Which of the crystals that contain palladium reaches the wanted density

The aim here is to find which of 9 crystals that contain palladium has a density of 8.6 g/cm³ within 0.3 g/cm³, calculating the density with PBE in VASP for one candidate at a time. The candidates are listed below together with their mean atomic mass, known in advance.

<table>
<tr><th>candidate</th><th>mean atomic mass (u)</th></tr>
<tr><td>VPdGe (P4/nmm)</td><td>76.7</td></tr>
<tr><td>LiAg3Pd2H4 (Amm2)</td><td>54.7</td></tr>
<tr><td>LuPd2 (I4/mmm)</td><td>129.3</td></tr>
<tr><td>Fe2Co2NiPd (P4/mmm)</td><td>65.8</td></tr>
<tr><td>Co2Ni8PdPt (Pm)</td><td>74.1</td></tr>
<tr><td>Au3Pd (C2/m)</td><td>174.3</td></tr>
<tr><td>Li2InPd (F-43m)</td><td>58.8</td></tr>
<tr><td>MnCo9PdPt (P3m1)</td><td>73.9</td></tr>
<tr><td>NiPdW2 (Pmmm)</td><td>133.2</td></tr>
</table>

Among crystals that contain palladium, a higher mean atomic mass has mostly gone along with a higher density in earlier results, which served as a guide in this search.

The search begins with LuPd2, which gives a density of 11.5 g/cm³. Since the result lies above the target, the next candidate has a lower mean atomic mass. It is VPdGe, at 76.7 u, and it gives 8.4 g/cm³. The value is close enough to 8.6 g/cm³ to identify this crystal as the one sought, after two runs.